## Selecting from crystals that contain cadmium by longitudinal speed of sound

Which of 11 crystals that contain cadmium has a longitudinal speed of sound of 4.1 km/s, within 0.1 km/s? We answer this one candidate at a time. Each calculation uses SevenNet-l3i5 in SevenNet. Earlier calculations give the mean nearest-neighbour distance of each candidate. The table lists these values.

```
candidate     structure  mean nearest-neighbour distance (Å)
CdCuO2           P4/mmm                                2.074
Be3CdTe4          P-43m                                2.544
CdAl2O4            Imma                                1.903
ZnGa4CdO8         F-43m                                2.031
Rb2Cd8As3P3        P2/m                                2.764
CdSiAs2           I-42d                                2.465
Mg4ZnCd2O7           Cm                                2.116
ZnCdNiSn           P3m1                                2.559
Mg4Cd3O7           R-3m                                2.226
MgZn2Cd2HgO6         Cm                                2.076
Cd5HgSe3S3         P3m1                                2.606
```

For crystals that contain cadmium, mean nearest-neighbour distances and longitudinal speeds of sound mostly move in opposite directions in earlier results. So a larger mean nearest-neighbour distance points to a lower longitudinal speed of sound. The choice follows this rule.

First candidate: CdAl2O4, with a longitudinal speed of sound of 7.6 km/s. The value is too high. We choose ZnCdNiSn, whose mean nearest-neighbour distance is larger, at 2.559 Å. It returns 3.3 km/s. The last two results define a straight line. It reaches the target at a mean nearest-neighbour distance of roughly 2.437 Å. The nearest candidate left is CdSiAs2, at 2.465 Å, which gives 4.1 km/s. This crystal meets the target of 4.1 km/s. The search stops here.